A search was undertaken among 9 crystals of 5 elements for a volume per atom of 13.52 Å³, within 0.40 Å³. Candidates are treated individually, with PBE in VASP 6.6.1. The table below gives the known mean atomic mass for every candidate.

| candidate | mean atomic mass (u) |
|---|---|
| Li4AlGa2InO8 (C2) | 27 |
| Mg4Cd2P2ICl5 (I4/mmm) | 49 |
| BaSr2Hf4PbO12 (P4/mmm) | 71 |
| SrZrTiPbO6 (Pm) | 53 |
| Sc3AlGa2B2N8 (C2) | 27 |
| Zn3CdHg2Se3S3 (Cm) | 87 |
| NaLiTaNbO6 (C2) | 40 |
| Zn3AlGa2In3O12 (Cm) | 43 |
| RbLaZrHfO6 (Cm) | 59 |

For crystals of 5 elements, a higher mean atomic mass has mostly been accompanied by a larger volume per atom in earlier results. This relation is used to direct the search. The first candidate is Li4AlGa2InO8, whose volume per atom comes out as 11.95 Å³. Because the result is too low, a candidate with a higher mean atomic mass followed, namely NaLiTaNbO6 with 40 u. The calculated value is 13.37 Å³. The result matches the target of 13.52 Å³, so this is the crystal that was looked for.